Which of 11 crystals that contain zirconium has a formation energy of -0.85 eV/atom, to within 0.10 eV/atom? The formation energy is calculated for one candidate after another with PBEsol in GPAW 26.7.0.

Each candidate's mean nearest-neighbour distance, taken from earlier calculations, appears in the following table.

```
candidate	structure	mean nearest-neighbour distance (Å)
ZrNb2CN2	I4/mmm	2.1961
Mg2ZrGeO6	Pmm2	1.9022
Sr2ZrSnO6	I4/m	2.1653
ZrTiO4	Pc	1.9129
ZrHf3Pt4Ge4	P-43m	2.6451
ZrCuH6	R-3m	1.8519
ZrGe2SnO8	C222	1.9307
ZrNb7	P2/m	2.7957
ZrHfGe2O8	I-4m2	1.8238
CaZrPt4	F-43m	2.8054
ZrTiSe4	P4/mmm	2.7454
```

Earlier results for crystals that contain zirconium show that those with a larger mean nearest-neighbour distance mostly have a higher formation energy. This guides the choice among the candidates. A first calculation on ZrHfGe2O8 yields -2.62 eV/atom. The value lies below the target. A candidate with a larger mean nearest-neighbour distance is needed. ZrHf3Pt4Ge4, at 2.6451 Å, gives -0.99 eV/atom. Joining the last two results by a straight line gives a mean nearest-neighbour distance of about 2.7156 Å. ZrTiSe4, with 2.7454 Å, is nearest among those left and yields -0.88 eV/atom. With this result the crystal that was looked for has been found.